To find which of 12 crystals of space group C2/m reaches a formation energy of -0.413 eV/atom within 0.100 eV/atom, calculations with PBEsol in GPAW 26.7.0 are made candidate by candidate. Values of the mean nearest-neighbour distance for all candidates are available from earlier calculations and appear below.

```
candidate   mean nearest-neighbour distance (Å)
HfMnSi2Pb2                               2.7021
Na3In2CoO6                               2.0987
ZrTiO4                                   1.9521
TiIr3O8                                  1.9552
In3Au                                    2.8716
AlGaTe3                                  2.6617
Ba2CaB2O6                                1.7209
Cd4TeSeS2                                2.7180
Ti2Mo3                                   2.6692
KSrFe4As4                                2.4844
NbW4                                     2.7237
TiAlBi2O6                                2.0047
```

Since earlier results for crystals of space group C2/m show a larger mean nearest-neighbour distance mostly going with a higher formation energy, the candidates are chosen accordingly.

1. First comes NbW4, with a formation energy of -0.055 eV/atom.
2. Too high a result calls for a smaller mean nearest-neighbour distance, and AlGaTe3, with 2.6617 Å, gives -0.266 eV/atom.
3. That is too high, so a crystal with a smaller mean nearest-neighbour distance comes next: KSrFe4As4, whose mean nearest-neighbour distance is 2.4844 Å. It gives -0.424 eV/atom.

The crystal thus meets the target within the tolerance, and the search ended.